# Target bulk modulus: a search over crystals of space group Amm2 that contain boron

Which of 13 crystals of space group Amm2 that contain boron has a bulk modulus of 284.51 GPa, within 8.00 GPa? The bulk modulus is calculated one candidate at a time with PET-OMat-S in UPET. The table below lists the formation energy of each candidate from earlier calculations.

| candidate | formation energy (eV/atom) |
|---|---|
| Hf3Nb3B4 | -0.5480 |
| Ti3Ga2Pd3B | -0.4721 |
| Fe3CoNi4B4 | -0.2606 |
| B8SbAsP6 | -0.2212 |
| MnFe3Co4B4 | -0.2839 |
| Co4Ni3PtB4 | -0.2110 |
| Al3BSbAs2P | -0.2383 |
| GaInB6Sb8 | 0.3941 |
| Al2B2AsP3 | -0.2008 |
| VMoB2 | -0.6938 |
| Th2FeReB8 | -0.5318 |
| TaMnB2 | -0.5810 |
| FeCoB2 | -0.3617 |

The choice is guided by earlier results for crystals of space group Amm2 that contain boron. In these, the bulk modulus is mostly lower where the formation energy is higher. A first calculation on Al3BSbAs2P gives 74.24 GPa. To bring the value up, a crystal with a lower formation energy is chosen. This is VMoB2 (-0.6938 eV/atom), which gives 281.54 GPa. This is the crystal sought. The search ends after two runs.